**Tuning the band gap of ZrS2 (single layer) by share of S replaced by Se**

The question here is which share of S replaced by Se gives ZrS2 (single layer) a band gap of 1.010 eV, within 0.030 eV, and we settled it with PBEsol calculations in GPAW 26.7.0. The geometries used here come from earlier relaxations with PBE. The available runs are restricted to 0, 25, 50, 75 and 100 %, and intermediate settings were not computed.

We started at 100 %, which gives 0.338 eV.
With the first run at an extreme setting giving too low a value, there was only one way to go, and 75 % was run next, giving 0.379 eV.
Since the value moved toward the target without reaching it, we went on to 50 %, which yields 0.407 eV.
The last step helped but did not go far enough, so 25 %, further along, came next and gave 0.666 eV.
The change was in the right direction but too small, and the next run, at 0 %, goes further. It gives 1.009 eV.
This lies within the tolerance around the target of 1.010 eV, so the search ends after five runs.